I searched for the biaxial strain in the (010) plane at which the effective electron mass of Si3Ge3N8 (Pm) comes to 0.419 mₑ, with a tolerance of 0.004 mₑ, running PBE+D3 in CP2K. The crystal structures come from a prior PBEsol relaxation. My runs are limited to -2, -1, 0, +1 and +2 %, with nothing in between.

I started at 0 % and got 0.428 mₑ.

The value is above the target, and with a single point I can't tell the direction, so I tried +2 % next, which gives 0.405 mₑ.

Linearly, the last two runs point to about +0.8 %. I used +1 %, the nearest available setting, which comes out at 0.417 mₑ.

That falls inside the tolerance, and the search took three runs in total.